Goal: find a crystal among 14 crystals that contain tantalum with a formation energy of -1.3560 eV/atom ± 0.1000 eV/atom. Each candidate gets its own PBEsol run in GPAW 26.7.0.

We already have the mean nearest-neighbour distance for all candidates from earlier calculations:

```
candidate   structure  mean nearest-neighbour distance (Å)
Hf3Ta2           P3m1                                3.029
TaNbN2           P321                                2.073
ScTaPb2O6      P4/mmm                                2.137
TaNbS5             Pm                                2.371
Hf2TiTaN4        Cmmm                                2.196
TaNb2VC4        I-4m2                                2.172
Ti4TaSiGe6         P2                                2.630
Ta2MnSnO8        C2/m                                1.878
Ba2TaBiO6         R-3                                2.171
TaVSi2Ge2          Cm                                2.614
TaNb2N3           R32                                2.211
Mg2ScTa          Pmm2                                2.904
Ca2TaBiO6        C2/m                                2.090
TaO2F          P4/mmm                                1.956
```

For crystals that contain tantalum, previous results show the formation energy is mostly higher where the mean nearest-neighbour distance is larger. We use this to pick the next candidate. Candidate 1 is Mg2ScTa, with a formation energy of 0.2645 eV/atom. That's too high, so next is a crystal with a smaller mean nearest-neighbour distance: TaNbS5, at 2.371 Å. It gives -0.6575 eV/atom. A linear estimate from the two most recent results suggests a mean nearest-neighbour distance of approximately 1.967 Å. The nearest remaining candidate is TaO2F, with 1.956 Å, which yields -2.8719 eV/atom. The last two results, joined by a straight line, point to a mean nearest-neighbour distance of about 2.240 Å. Among the candidates left, TaNb2N3 is nearest, with 2.211 Å, and gives -1.3551 eV/atom. This result fits, so this crystal is the answer and the search ends.